**Which of the films that contain nitrogen has the wanted ionisation energy**

Calculations with HSE06 in VASP 6.6.1, one candidate at a time, should find which of 12 films that contain nitrogen has an ionisation energy of 7.1 eV within 0.2 eV. We use crystal structures that PBEsol relaxed beforehand. Earlier calculations give the band gap of each candidate, as the following table lists.

```json
[
  {"candidate": "BaHfN2(11-20)", "crystal structure": "R3m", "film": "5.5 Å", "band gap (eV)": 0.983},
  {"candidate": "Al2PN(11-20)", "crystal structure": "P3m1", "film": "6.9 Å", "band gap (eV)": 2.399},
  {"candidate": "Si2N2O(010)", "crystal structure": "Cmc2_1", "film": "5.5 Å", "band gap (eV)": 4.049},
  {"candidate": "Ge3N4(0001)", "crystal structure": "P6_3/m", "film": "4.6 Å", "band gap (eV)": 1.434},
  {"candidate": "ScAlN2(010)", "crystal structure": "C2/m", "film": "7.6 Å", "band gap (eV)": 1.779},
  {"candidate": "InN(10-10)", "crystal structure": "wurtzite", "film": "12.3 Å", "band gap (eV)": 0.911},
  {"candidate": "AlN(110)", "crystal structure": "rock salt", "film": "21.5 Å", "band gap (eV)": 2.419},
  {"candidate": "Sc2Ga3N5(110)", "crystal structure": "–", "film": "8 Å, Sc at the surface", "band gap (eV)": 1.544},
  {"candidate": "Zn2NCl(100)", "crystal structure": "Pna2_1", "film": "9.1 Å", "band gap (eV)": 3.051},
  {"candidate": "GaN(110)", "crystal structure": "–", "film": "8 Å, Ga at the surface", "band gap (eV)": 0.242},
  {"candidate": "BN(10-10)", "crystal structure": "wurtzite", "film": "8.8 Å", "band gap (eV)": 5.166},
  {"candidate": "ScGaN2(11-20)", "crystal structure": "R3m", "film": "9.9 Å", "band gap (eV)": 2.733}
]
```

Among films that contain nitrogen, a larger band gap mostly goes with a higher ionisation energy, as earlier results show. The search uses this to choose its candidates.

A first calculation for BaHfN2(11-20) yields 3.3 eV.

Since the value is too low, we choose BN(10-10), with a larger band gap of 5.166 eV. The calculation gives 7.2 eV.

So the search ends here, with the crystal it looks for.